Search over thickness of a film with (100) faces for a target electron affinity of SnO2 (rutile)

Target: an electron affinity of 6.89 eV (tolerance 0.02 eV) for SnO2 (rutile), to be reached by adjusting the thickness of a film with (100) faces. Method LDA, code CP2K. The crystal structures had been relaxed beforehand with PBEsol. Calculations are limited to 4.8, 7.2, 9.5 and 11.9 Å.

Starting at 4.8 Å gives 6.75 eV. The value from the first run, taken at a range limit, is under the target. The search continues on the one open side with 9.5 Å, which gives 7.03 eV. Next is 7.2 Å, between 4.8 Å and 9.5 Å, whose results enclose the target. It gives 6.90 eV. This is within the tolerance, and the search ends after three runs.